Choosing the thickness of a film with (10-10) faces that gives BP (wurtzite) a wanted ionisation energy

The question is at which thickness of a film with (10-10) faces the ionisation energy of BP (wurtzite) reaches 5.118 eV, within 0.010 eV. Calculations with PBEsol in VASP answer it. We can run calculations at the following settings only: 8.3, 11, 13.8 and 16.5 Å.

The search starts at 16.5 Å. The result is 4.883 eV. The first run was made at a setting at one end of the range, and its value was too low, so only settings on one side remain. The next run therefore uses 11 Å, which gives 4.990 eV. The direction was right, but the step was too short. We go further, to 8.3 Å. This gives 5.112 eV. The result lies within the tolerance. The search took three runs in total.

The following table collects every run described so far. The rows follow the order of the calculations.

| thickness (Å) | ionisation energy (eV) |
|---|---|
| 16.5 | 4.883 |
| 11 | 4.990 |
| 8.3 | 5.112 |